The question here is at which biaxial strain in the (100) plane the mean nearest-neighbour distance of ZnAlInTe2S2 (C2) reaches 2.4196 Å, within 0.0006 Å, and we answer it with r2SCAN calculations in VASP. The calculations can only be carried out at -1.6, -0.8, 0, +0.8 and +1.6 %, so the answer has to come from among these settings.

The first run, at -0.8 %, gives 2.4145 Å. Our current value is too low. Physics points the way here: stretching a crystal usually moves its atoms apart. Following that, we moved to +0.8 % and obtained 2.4209 Å. Since the results at -0.8 % and +0.8 % bracket the target, we try 0 %, which lies between them, and get 2.4177 Å. The search ends without a setting that meets the tolerance. The target of 2.4196 Å lies between the results for the neighbouring settings 0 % and +0.8 %, but neither comes close enough. The nearer of the two is +0.8 %, with 2.4209 Å, and a straight line between the two results reaches the target at about +0.47 %.